**A search over the share of Ti replaced by Ge for a chosen energy of the first bright exciton of TiO2 (Fd-3m)**

The question here is which share of Ti replaced by Ge brings the energy of the first bright exciton of TiO2 (Fd-3m) to 4.732 eV within 0.040 eV, and we address it with G0W0+BSE in VASP. Before these calculations, the structures had been relaxed with r2SCAN. Only the settings 0, 25, 50 and 75 % were available for the calculations, and any answer must be drawn from them.

The first run, at 75 %, gives 5.641 eV. With the first run at a limit of the range and its value too high, the search could move in one direction only. It turned next to 50 %, and the result was 5.261 eV. A linear estimate from the last two runs points to about 15 %, so we run at 25 %, the closest available setting, and obtain 4.820 eV.

The previous step moved toward the target without reaching it, so we continue to 0 %, which yields 4.731 eV. The result falls within the tolerance, which ends the search after four runs. An interpolation between the runs places an exact value of 4.732 eV at roughly 0.3 %.

Taken together, the runs form the sequence shown in the table below, from first to last.

```
share replaced (%)  first bright exciton (eV)
75                                      5.641
50                                      5.261
25                                      4.820
0                                       4.731
```